Using UPET with PET-OMat-S, a series of runs is made to locate the biaxial strain in the (0001) plane at which the density of Al2SbAs (R3m) matches 4.00 g/cm³ to within 0.01 g/cm³. The available runs are restricted to -2.4, -1.6, -0.8 and 0 %.

Run one is made at 0 % and gives 3.88 g/cm³. It is known that stretching a crystal usually lowers its density. With the present value too low, the search therefore moves to -0.8 %, which returns 3.93 g/cm³. The last two points, joined by a straight line, meet the target at around -1.92 %. Taking the nearest available setting, -1.6 %, the result is 3.97 g/cm³. On a linear estimate from the two most recent runs, the target lies near -2.20 %. A run at -2.4 %, the nearest available setting, gives 4.02 g/cm³. None of the available settings gives a result within tolerance. The nearest is -2.4 %, at 4.02 g/cm³. The target, 4.00 g/cm³, lies between the results for the neighbouring settings -2.4 % and -1.6 %, and a straight line between these reaches it at about -2.08 %.